We have 10 crystals of space group P3m1 that contain iodine. We want one whose effective electron mass is 0.105 mₑ, give or take 0.020 mₑ. Candidates are calculated one by one with LDA in SIESTA.

The table shows the band gap for every candidate, taken from earlier calculations.

```json
[
  {"candidate": "Be2PI", "band gap (eV)": 1.36},
  {"candidate": "Ca2PI", "band gap (eV)": 1.89},
  {"candidate": "Cu2AuI3", "band gap (eV)": 0.65},
  {"candidate": "Ca2SbI", "band gap (eV)": 1.63},
  {"candidate": "Ag2ICl", "band gap (eV)": 0.84},
  {"candidate": "Ca2BiI", "band gap (eV)": 1.57},
  {"candidate": "Li4I3Cl", "band gap (eV)": 4.23},
  {"candidate": "Li3Ag3I5Br", "band gap (eV)": 1.34},
  {"candidate": "Zn2PI", "band gap (eV)": 0.89},
  {"candidate": "Mg2PI", "band gap (eV)": 1.19}
]
```

Earlier results for crystals of space group P3m1 that contain iodine show a pattern. Those with a larger band gap mostly have a larger effective electron mass. This guides our choice. We begin with Ca2PI. It gives 0.704 mₑ. This is above the target. Next comes Cu2AuI3, whose band gap is smaller: 0.65 eV. It gives 0.118 mₑ. That is the crystal we wanted. It took two runs.